The volume per atom of FeSi (P2_13) as a function of biaxial strain in the (111) plane

A series of TPSS calculations in VASP was undertaken to establish the biaxial strain in the (111) plane at which the volume per atom of FeSi (P2_13) lies within 0.02 Å³ of 10.56 Å³. Calculations can be carried out only at the following settings: -1, 0, +1 and +2 %.

The initial run was made at 0 % and produced 10.71 Å³.

It is established that stretching a crystal usually gives it more volume. Given that the value so far is too high, the next setting to examine is -1 %, and its result is 10.56 Å³. The result is within the tolerance, so no further runs are required.